We look for the number of layers that brings the band gap of WSe2 (P6_3/mmc) to 1.14 eV within 0.02 eV, calculating with LDA in PySCF. All calculations start from structures that were relaxed earlier with rVV10. Calculations are available only at the following settings: 1, 2, 3 and 5 layers.

Run 1 is made at 1 layer. It gives 1.54 eV. The value obtained at the extreme setting used first is too high. This leaves only the settings on one side to be examined, beginning with 2 layers, for which the calculation gives 1.32 eV.

Since the last step fell short, the search continues in the same direction to 3 layers, which gives 1.15 eV. That is within the tolerance, and no further run is needed.